This section looks for the biaxial strain in the (100) plane at which the volume per atom of W5Mo2 (Fmmm) is 16.22 Å³, within 0.02 Å³. All runs use PBE in the unnamed plane-wave code. Calculations can be carried out only at the following settings: 0, +0.75, +1.5 and +2.25 %.

Starting at 0 %, the result is 16.04 Å³. At this stage the value is too low. Given that stretching a crystal usually gives it more volume, +0.75 % is the setting to try next, and it gives 16.21 Å³. With 16.21 Å³, the run at +0.75 % meets the target. In total, two runs were made.